# A search for a given longitudinal speed of sound among crystals that contain copper

The goal is a longitudinal speed of sound of 4.548 km/s, within 0.200 km/s. There are 12 crystals that contain copper to choose from, and each is calculated with MACE-MPA-0 in MACE only when needed.

The table below lists the mean nearest-neighbour distance of every candidate, taken from earlier calculations.

| candidate | mean nearest-neighbour distance (Å) |
|---|---|
| CaCu2GeTe4 (Aem2) | 2.663 |
| Zn6CuO7 (Imm2) | 1.994 |
| MgCu3O4 (P3m1) | 1.961 |
| Al2Ni2Cu3Ag3 (Pm) | 2.577 |
| CuBr (zinc blende) | 2.488 |
| LiCuOs2O6 (R32) | 1.924 |
| CoCuPt (I4mm) | 2.579 |
| Al3CoCu (P3m1) | 2.423 |
| Y2InCu3O6 (C2/m) | 1.951 |
| NiCu3 (Cu3Au type) | 2.549 |
| Cu3Ir (P6_3/mmc) | 2.603 |
| Al4CdCuO8 (F-43m) | 1.957 |

To pick the next candidate, we use a trend seen in earlier results for crystals that contain copper: a larger mean nearest-neighbour distance mostly comes with a lower longitudinal speed of sound.

We start with Al4CdCuO8. Its longitudinal speed of sound comes out as 7.387 km/s.

Since the result is too high, we pick a crystal with a larger mean nearest-neighbour distance, namely CaCu2GeTe4 (2.663 Å), and get 2.990 km/s.

A straight line through the last two results puts the target at a mean nearest-neighbour distance of about 2.413 Å. Among the candidates left, Al3CoCu comes nearest (2.423 Å), and it gives 7.108 km/s.

From a linear estimate based on the last two results, the target lies near a mean nearest-neighbour distance of 2.572 Å. We take Al2Ni2Cu3Ag3 (2.577 Å) and get 4.435 km/s.

Here the search ends, since this is the crystal we wanted.